### Finding the biaxial strain in the (001) plane that gives BaCo2As2 (I4/mmm) the wanted maximum atomic spin moment

For BaCo2As2 (I4/mmm), the biaxial strain in the (001) plane is varied until the maximum atomic spin moment is 0.45 μB within 0.02 μB. Each run is a PBEsol calculation in the unnamed code. Runs are possible only at 0, +1.5, +3 and +4.5 %.

The first run, at 0 %, gives 0.05 μB. Since the first run was at the end of the range and already came out too low, the search can move in one direction only. +1.5 % gives 0.32 μB. The last change moved toward the target without reaching it, so +3 % is next and gives 0.45 μB. The search ends with this run, as the result lies within the tolerance.